At which strain along [110] under uniaxial stress does GaAlN2 (P4/mmm) attain a minimum direct gap of 4.05 eV within 0.01 eV? I address this question with PBE0@PBE in GPAW. The geometries come from an earlier relaxation with PBEsol, not from the method used for the properties. I could only run calculations at -1.5, -0.75, 0, +0.75 and +1.5 %, so the answer is restricted to these settings.

The initial run at 0 % gives a value of 4.16 eV.

The value so far exceeds the target. To find the right direction, I make a second run at +0.75 % and find 4.05 eV.

The result agrees with 4.05 eV within the tolerance, which concluded the search. In total I made two runs.